**Strain along [001] under uniaxial stress needed for a chosen band gap in AlGaO3 (Cm)**

This search finds the strain along [001] under uniaxial stress for which the band gap of AlGaO3 (Cm) equals 4.865 eV within 0.005 eV. Calculations: HSEsol, the unnamed code. The relaxed structures come from PBEsol. The search is limited to -0.8, 0, +0.8 and +1.6 %. Runs at other settings are not possible.

The first run, at 0 %, gives 4.937 eV. That is too high. We need a second point to see the trend and choose +0.8 %. The result is 4.902 eV.

A linear estimate from the last two runs points to about +1.65 %. We run the nearest setting, +1.6 %, and get 4.864 eV. That is close enough to 4.865 eV. The search stops after three runs.